# How the strain along [100] under uniaxial stress controls the volume per atom of FeCu2SnS4 (Fmm2)

The task is to find the strain along [100] under uniaxial stress that brings the volume per atom of FeCu2SnS4 (Fmm2) to 20.19 Å³, within 0.01 Å³. Each run is a calculation with MACE-MPA-0 in MACE 0.3.16. The choice of setting is limited. A run can be made at 0, +0.5, +1 and +1.5 % only.

At 0 %, the starting point, the value is 20.12 Å³. So far the result is too low. It is known that stretching a crystal usually gives it more volume. The search therefore moves to +0.5 %. The value there is 20.16 Å³. A linear estimate from the last two results points to about +0.88 %. We take the closest setting, +1 %, and obtain 20.19 Å³. This is within the tolerance. No further run is needed.